The maximum zone-centre phonon frequency without LO shift of crystals that contain lutetium: a screening

This search goes through 12 crystals that contain lutetium to find a maximum zone-centre phonon frequency without LO shift of 657 cm⁻¹, within 20 cm⁻¹. We calculate the maximum zone-centre phonon frequency without LO shift with MACE-MPA-0 in MACE for one crystal at a time.

For each candidate, the volume per atom is already known from earlier calculations:

| candidate | volume per atom (Å³) |
|---|---|
| LuYCu6 (R-3m) | 16.97 |
| LuTiSO2 (P4/mmm) | 14.32 |
| La3LuO6 (Cm) | 15.82 |
| Lu2MgSnO6 (P4/mmm) | 12.23 |
| KLuSn2O6 (P4/mmm) | 13.30 |
| LuInSi2O7 (C2) | 12.58 |
| Lu2In3N5 (Immm) | 12.98 |
| LaLuN2 (P4/mmm) | 16.21 |
| LuWO4 (Cmmm) | 13.06 |
| LuSc2TiO6 (R32) | 12.02 |
| Lu2Se2S (P-6m2) | 28.49 |
| LuScTi2O6 (P-3m1) | 12.07 |

To choose among the candidates, the search uses what earlier results show for crystals that contain lutetium, namely that a larger volume per atom mostly comes with a lower maximum zone-centre phonon frequency without LO shift.

1. The search starts with LuScTi2O6, whose maximum zone-centre phonon frequency without LO shift comes out as 576 cm⁻¹.
2. The result lies below the target. We therefore turn to LuSc2TiO6, whose volume per atom of 12.02 Å³ is smaller, and obtain 652 cm⁻¹.

This crystal is therefore the one the search looks for.